## Which of the crystals that contain molybdenum had the formation energy we wanted

Here the task was to find, among 14 crystals that contain molybdenum, a crystal with a formation energy of 0.2608 eV/atom (tolerance 0.0500 eV/atom). We worked through them one by one with MACE-MPA-0 calculations in MACE. Here is the mean nearest-neighbour distance for each candidate, as known from earlier calculations.

```
candidate,mean nearest-neighbour distance (Å)
Re3Mo (Pmm2),2.77
TiNbMo2N4 (P3m1),2.15
Ti4WMo3C4N4 (P3m1),2.16
WMoSi3Ge (P4mm),2.60
TaNbAl12Mo2 (Pmmm),2.65
ZrHfMoN3 (P3m1),2.22
TaMoB2 (R-3m),2.26
Au7Mo (Im-3m),2.87
ReW6Mo (P-4m2),2.59
CoCu2Mo (P4mm),2.56
ZrMo2N3 (P-3m1),2.19
Zr2TiMo2N5 (R-3m),2.21
Mo3B2 (P4/mbm),2.18
Cr4MoN5 (R-3m),2.07
```

Earlier results for crystals that contain molybdenum showed that those with a larger mean nearest-neighbour distance mostly had a higher formation energy. We used that to guide the choice. The first candidate was ZrMo2N3, and its formation energy came out as −0.6557 eV/atom. With the result below the target, we chose TaNbAl12Mo2, which had a larger mean nearest-neighbour distance at 2.65 Å, and got −0.3614 eV/atom. The value was too low. Next came Au7Mo, a crystal with a larger mean nearest-neighbour distance (2.87 Å), and it gave 0.2795 eV/atom. That matched 0.2608 eV/atom, which made this the crystal we had been after.